We search 14 crystals that contain yttrium for a formation energy of -2.235 eV/atom, within 0.100 eV/atom. Each candidate is calculated in turn with HSE06 in the unnamed code. The table below gives the known mean atomic mass of each candidate.

| candidate | structure | mean atomic mass (u) |
|---|---|---|
| Y3Si5N9O | Pbcm | 30.5 |
| CaYFe2O5 | P4/mmm | 35.6 |
| YTe | WC type | 108.3 |
| Y4O | Pm-3m | 74.3 |
| YAgS2 | P-42_1m | 65.2 |
| Y2TaN3O | Immm | 59.5 |
| Y3Mg2Al | P-3m1 | 57.1 |
| Y2S3 | P-3m1 | 54.8 |
| Y3Sb2S | P-3m1 | 90.4 |
| Y2Se3 | P-3m1 | 82.9 |
| Y2O3 | P-3m1 | 45.2 |
| YScAsTe | Cm | 84.1 |
| Y2O3 | Pnma | 45.2 |
| Y7ScO12 | Pm | 43.0 |

Earlier results for crystals that contain yttrium show that those with a higher mean atomic mass mostly have a higher formation energy. This guides the choice of candidate. First comes Y2O3 (P-3m1). Its result is -3.670 eV/atom. The result is too low. We turn to a higher mean atomic mass and choose Y4O (74.3 u). It yields -1.060 eV/atom. The last two results suggest, on a straight line, a mean atomic mass of about 61.2 u. So Y2TaN3O comes next, with 59.5 u. It gives -1.821 eV/atom. The last two results define a straight line. It meets the target at a mean atomic mass of about 51.4 u. Y2S3, at 54.8 u, is nearest among those left. It yields -2.238 eV/atom. This is the crystal that was sought.